The task is to find the strain along [001] under uniaxial stress at which Ti3PtSi4 (Pm) has a transverse strain of -0.3 %, to within 0.1 %. The calculations use PBEsol in VASP. We can only run the calculation at the following settings: -2, -1, +1 and +2 %.

The first run, at -1 %, gives 0.4 %. So far the result is too high. We know that a crystal that is stretched in one direction usually shrinks across it, and this tells us which side to move to. The next setting is +2 %, and it gives -0.6 %. The linear estimate from the two latest results is about +1.1 %. The closest setting to that is +1 %, which gives -0.3 %. Since this lies within the tolerance, we stop here.